The task is to pick from 12 crystals that contain titanium the one whose density is 6.49 g/cm³, to within 0.20 g/cm³. Each candidate in turn is calculated with LDA, using SIESTA 5.4.2. The mean atomic mass is already known for each candidate.

| candidate | structure | mean atomic mass (u) |
|---|---|---|
| TiSe | WC type | 63.4 |
| ZrHfTiMoO8 | P2 | 45.1 |
| Ti7NbC4 | R3m | 39.7 |
| TiTaAl4 | Amm2 | 56.1 |
| ZrTiWC | P-6m2 | 83.7 |
| MgTiO3 | P4mm | 24.0 |
| TiWC2 | R-3m | 63.9 |
| CdTiO3 | Pnma | 41.7 |
| TiNbSi2 | Cmmm | 49.2 |
| Ti2CS | P6_3/mmc | 35.0 |
| Ti2N | rutile | 36.6 |
| HfTiW2Mo2 | Imm2 | 131.0 |

In crystals that contain titanium, a higher mean atomic mass tends to come with a higher density. Earlier results show this, and it steers the next pick.

Starting with HfTiW2Mo2, we obtain 12.89 g/cm³. That is too high. So we take a crystal with a lower mean atomic mass: TiWC2, at 63.9 u. It gives 10.74 g/cm³. This lies above the target. We move to a lower mean atomic mass and pick MgTiO3 (24.0 u). It gives 3.45 g/cm³. A linear estimate from the last two points gives a mean atomic mass of about 40.6 u. Of those left, Ti7NbC4 comes nearest, with 39.7 u. It gives 5.14 g/cm³. With a straight line through the last two results, we expect the target near a mean atomic mass of 52.2 u. We take TiNbSi2 (49.2 u) and get 5.58 g/cm³. Assuming a straight line through the last two results, the target lies at a mean atomic mass of about 68.8 u. We pick TiSe, whose mean atomic mass of 63.4 u is closest, and get 6.41 g/cm³. This crystal fits. No further candidate is needed.